The volume per atom of ReB2 (P6_3/mmc) should reach 9.09 Å³, within 0.01 Å³. The strain along [1-100] under uniaxial stress needed for this is found by r2SCAN calculations in VASP. Calculations are available only at -2, -1, 0, +1 and +2 %.

At 0 %, the first run yields 9.11 Å³. The current value is too high, and stretching a crystal usually gives it more volume. The search therefore moves to -2 %, which yields 8.99 Å³.

Between -2 % and 0 % the target is crossed, so -1 % comes next and yields 9.05 Å³. Settings -1 % and 0 % are neighbours, and their results lie on either side of the target, 9.09 Å³. Neither is within tolerance, so no setting qualifies. The closest result is 9.11 Å³, for 0 %, and a straight line between the two reaches the target at about -0.3 %.